## Screening of crystals that contain nitrogen for a set elastic constant C33

Here, 10 crystals that contain nitrogen are candidates, and the task is to find one whose elastic constant C33 is 299 GPa, within 10 GPa. Elastic constant C33 is calculated for each in turn with PBEsol in VASP. For the candidates, earlier calculations provide the formation energy listed here.

| candidate | formation energy (eV/atom) |
|---|---|
| Hf3TiN4 (P4/mmm) | −1.954 |
| Sr2ZnN2 (I4/mmm) | −0.660 |
| Ta3NbN2 (P3m1) | −0.960 |
| LaVBN (P4/nmm) | −0.841 |
| Ti2MoCN2 (I4/mmm) | −1.249 |
| ScAlN2 (P4/mmm) | −1.564 |
| Zr3C2N (P-3m1) | −1.317 |
| YScAl2N4 (R-3m) | −1.506 |
| Ti2TaC2N (P-3m1) | −1.210 |
| Ti2InN3 (P-3m1) | −1.122 |

Guiding the choice here is a trend from earlier results for crystals that contain nitrogen, in which a higher formation energy mostly comes with a lower elastic constant C33.

First, ScAlN2 is calculated, giving 405 GPa. Too high. Next comes Ti2MoCN2, whose formation energy is higher at −1.249 eV/atom, and it gives 624 GPa. Contrary to the rule of thumb, the value for Ti2MoCN2 is further from the target, so more than formation energy matters. The search proceeds. Sr2ZnN2 follows, as its formation energy of −0.660 eV/atom is higher and the last result was too high. The result is 183 GPa. From a linear estimate through the last two results, the target lies near a formation energy of −0.815 eV/atom. The closest remaining candidate is LaVBN, at −0.841 eV/atom, giving 297 GPa. The search is complete, since this crystal's result is within the tolerance.